### Band gap of Sc2TeSe2 (single layer) as a function of biaxial strain in its plane

Calculations in GPAW with GLLB-SC are used here. They should find the biaxial strain in its plane at which Sc2TeSe2 (single layer) reaches a band gap of 1.123 eV, within 0.030 eV. The geometry was not relaxed here. That step used PBE beforehand. We may pick from -1.5, -0.75, 0, +0.75 and +1.5 %. No other setting can be run.

The search begins at 0 %, with a result of 1.268 eV.

Above target. To learn which way to move, a second run is made at +0.75 %. It gives 1.401 eV.

Draw a straight line through the last two results. It hits the target at about −0.82 %. We run the nearest setting, −0.75 %, and get 1.136 eV.

That is close enough to 1.123 eV. The search stops after three runs.